The formation energy of crystals of three elements and a search for a set value

Among 14 crystals of three elements, we look for one with a formation energy of -0.72 eV/atom, to within 0.10 eV/atom. Candidates are calculated one after another with PBE in Quantum ESPRESSO. Before the search, the mean nearest-neighbour distance of each candidate is known from previous calculations, as listed below.

| candidate | structure | mean nearest-neighbour distance (Å) |
|---|---|---|
| TaNb2N3 | Cm | 2.228 |
| Ba3Cd2As4 | C2/m | 2.924 |
| CoCu3Ag | Imm2 | 2.537 |
| HgSbS2 | R-3m | 2.836 |
| Y6SnPb | P4/mmm | 3.414 |
| Hf2SiN4 | Cc | 1.885 |
| HfWO4 | I-4m2 | 2.024 |
| AgInTe2 | R3m | 2.801 |
| VMoSi4 | Cmmm | 2.582 |
| KLi7O4 | P-43m | 2.089 |
| LuScO3 | R-3c | 2.015 |
| Zr3Nb2C5 | I4/mmm | 2.271 |
| NbRuN2 | P3m1 | 1.987 |
| LiCrF4 | I4_1/amd | 1.884 |

The choice of candidate rests on a trend from earlier results for crystals of three elements. Those with a larger mean nearest-neighbour distance mostly show a higher formation energy.

For the first candidate, HgSbS2, the result is -0.06 eV/atom.

This is too high, so the next candidate has a smaller mean nearest-neighbour distance: CoCu3Ag, at 2.537 Å. It gives 0.22 eV/atom.

The rule of thumb fails for CoCu3Ag, whose result moved away from the target. The mean nearest-neighbour distance is therefore not the only thing that counts. To bring the value down, I chose HfWO4, with a smaller mean nearest-neighbour distance of 2.024 Å, and it gave -2.45 eV/atom.

Linear estimate for the mean nearest-neighbour distance: about 2.356 Å. The nearest remaining candidate, Zr3Nb2C5 at 2.271 Å, gives -0.79 eV/atom.

That meets the tolerance. The search ends here after four runs.